Calculations with MACE-MPA-0 in MACE are used to find the strain along [1-100] under uniaxial stress that gives Hf2Ti2WC5 (R3m) a density of 10.26 g/cm³, with a tolerance of 0.01 g/cm³. Runs are available at 0, +0.75, +1.5 and +2.25 % and at no intermediate or further settings.

The run at +2.25 % is the first and gives 10.22 g/cm³. It is known that stretching a crystal usually lowers its density. With the current value too low, this points to +1.5 % as the next setting. The run gave 10.26 g/cm³. Since this is close enough to 10.26 g/cm³, the search is complete.